Which of the 11 crystals that contain aluminium reaches a band gap of 1.4 eV, within 0.2 eV? The candidates are calculated in turn with HSE06@PBE, using GPAW. The calculations use structures that had previously been relaxed with PBEsol.

The table below lists the candidates together with their mean atomic mass, which is already known.

```
candidate    structure  mean atomic mass (u)
GaAl3As4         I-42m                 56.29
Al4Ga3InO12         R3                 31.20
AlB3N4          P6_3mc                 14.43
AlBPN              R3m                 20.69
Al2GaIn5As8         Pm                 81.07
AlH3              Pnnm                  7.50
AlInBN3             Cm                 32.44
Al2GaP3           P3m1                 36.10
Al5In3P8            Cm                 45.45
GaAlAs2             Cc                 61.64
YAlSe3            Imma                 70.56
```

Since earlier results for crystals that contain aluminium show that a higher mean atomic mass mostly comes with a smaller band gap, the candidates are chosen with this in mind.

1. The calculation for Al2GaP3, the first candidate, yields 2.3 eV.
2. Too high. We move to a higher mean atomic mass and take Al5In3P8, whose mean atomic mass is 45.45 u. The result is 2.2 eV.
3. The value is above the target, which points to a higher mean atomic mass. Accordingly, GaAl3As4 (mean atomic mass 56.29 u) is calculated and gives 2.1 eV.
4. This is too high, so a crystal with a higher mean atomic mass is chosen next: GaAlAs2, with a mean atomic mass of 61.64 u. It gives 1.7 eV.
5. According to a straight line through the last two points, the target lies at a mean atomic mass of about 65.65 u. The remaining candidate closest to this is YAlSe3 (70.56 u), giving 1.4 eV.

This agrees with the target of 1.4 eV within the tolerance, which identifies the crystal sought after five runs.